The search covers 12 crystals that contain aluminium and stops at one whose effective electron mass is 0.194 mₑ, within 0.020 mₑ. Calculations use vdW-DF-cx in SIESTA, one candidate per run. A prior relaxation with r2SCAN provided the crystal structures for these calculations.

The table below collects the band gap of all candidates, as obtained in earlier calculations.

\begin{tabular}{lrr}
\hline
candidate & structure & band gap (eV) \\
\hline
LaAlO3 & Imma & 3.67 \\
AlIn2As2P & Cm & 0.69 \\
Sc3AlIn2N6 & Cm & 1.39 \\
AlF3 & ReO3 type & 7.76 \\
Al2Cl5F & I4/mmm & 0.72 \\
Al2GaInSbAs3 & P1 & 0.45 \\
Al2ClF5 & I4/mmm & 4.51 \\
Sc3Al2InN6 & Cm & 1.23 \\
Al5InN6 & Cm & 2.81 \\
AlCl3 & ReO3 type & 0.54 \\
AlAu2BiO4 & P-3m1 & 0.45 \\
Al3SbAs2 & P3m1 & 0.63 \\
\hline
\end{tabular}

Earlier results for crystals that contain aluminium show that those with a larger band gap mostly have a larger effective electron mass. The search uses this to choose the next candidate. First calculated is Al2GaInSbAs3. Its effective electron mass comes out as 0.052 mₑ. The result is too low, so the next candidate has a larger band gap: Al5InN6, with 2.81 eV. It gives 0.318 mₑ. The last two results define a straight line that meets the target at a band gap of about 1.71 eV. The nearest remaining candidate, Sc3AlIn2N6 at 1.39 eV, yields 0.486 mₑ. For Sc3AlIn2N6, the result moved the wrong way. The band gap is therefore not the only factor, and the search continues. With the value too high, AlCl3 follows, with a smaller band gap of 0.54 eV. It yields 0.202 mₑ. That is within the tolerance, which ends the search with this crystal.